This search uses GLLB-SC in GPAW 26.7.0 to find the thickness of a film with (110) faces at which GaP (zinc blende) reaches a minimum direct gap of 2.678 eV within 0.030 eV. The structures themselves come from an earlier relaxation with PBEsol, not from the method used for the properties. The available settings are 3.9, 7.7, 11.6 and 15.4 Å. Any answer therefore has to be one of these values.

At 3.9 Å, the starting point, the calculation yields 3.186 eV. With the starting setting at one extreme and its result too high, the remaining options all lay in one direction. Following that direction, 11.6 Å was run next and gave 2.565 eV. The target lies between the results at 3.9 Å and 11.6 Å, so we next try 7.7 Å, which lies between them. It gives 2.670 eV. This result meets the target within the tolerance, so we stopped the search at this point.